The task is to find which of 11 crystals of space group R3m has an elastic constant C44 of 73.6 GPa, within 6.0 GPa. The elastic constant C44 is calculated for one candidate at a time with PET-OMat-S in UPET. Earlier calculations provide the mean nearest-neighbour distance for every candidate, as given in the following table.

\begin{tabular}{lr}
\hline
candidate & mean nearest-neighbour distance (Å) \\
\hline
Al2In3Sb4N & 2.59 \\
CdSnSb2 & 2.84 \\
Y2Ni2SiTe & 2.62 \\
MgIn3Pt2 & 2.76 \\
Ta3VCrC5 & 2.16 \\
Ti2AlCo & 2.59 \\
HfTiGe & 2.57 \\
Mn2NiAuAs2 & 2.48 \\
Hf2CoCuGe2 & 2.50 \\
Al4SbAsP2 & 2.44 \\
ZrTi4V2N7 & 2.12 \\
\hline
\end{tabular}

Among crystals of space group R3m, a larger mean nearest-neighbour distance has in earlier results mostly gone with a lower elastic constant C44, and the selection is made accordingly.

1. The first calculation, for Ta3VCrC5, yielded 189.8 GPa.
2. The result exceeds the target. The next candidate is therefore HfTiGe, whose mean nearest-neighbour distance is larger at 2.57 Å. Its result was 73.1 GPa.

This identifies the crystal in question, and no further candidates were examined.